Here's a search through 10 crystals of space group Cm for a band gap of 0.430 eV (tolerance 0.030 eV). Each band gap is a PBE calculation in Quantum ESPRESSO, done one candidate at a time. The structures themselves come from an earlier relaxation with PBEsol, not with the method used here. The mean atomic mass is already known for every candidate:

```
candidate   mean atomic mass (u)
Y2Sc2AlN5                   36.5
Hf2WMoO10                   56.9
Al6Sb3As2P                  59.0
Ni8Si5Ge3                   51.7
Y2Sc2GaN5                   40.7
Ga3InSb3As                  95.5
CrMoN2                      44.0
Ta3Nb3AsP5                  87.6
Y2Sc2InN5                   45.3
InB2SbN2                    47.7
```

Earlier results for crystals of space group Cm show that a higher mean atomic mass mostly goes with a smaller band gap, so that's a useful guide for picking the next candidate. The first candidate is Ta3Nb3AsP5, and its band gap comes out at 0.000 eV. Too low. Moving to a lower mean atomic mass, the next candidate is Al6Sb3As2P (59.0 u), which gives 0.455 eV. This crystal fits 0.430 eV, which means the search is over after two runs.